### Which pressure gives ZrPtSi4 (Amm2) the wanted mean nearest-neighbour distance

I looked for the pressure at which the mean nearest-neighbour distance of ZrPtSi4 (Amm2) comes to 2.6031 Å, within 0.0020 Å, using PBEsol in VASP. We can only run the calculations at 0, 3, 6 and 12 GPa.

The first run, at 0 GPa, gives 2.6160 Å. The value so far is too high. Since pressure usually brings the atoms closer together, the next run was 6 GPa, which gave 2.5905 Å.

From a straight line through the last two points, the target falls at about 3.0 GPa. At 3 GPa, the nearest setting, the result is 2.6027 Å. The result is within the tolerance. The search is finished after three runs.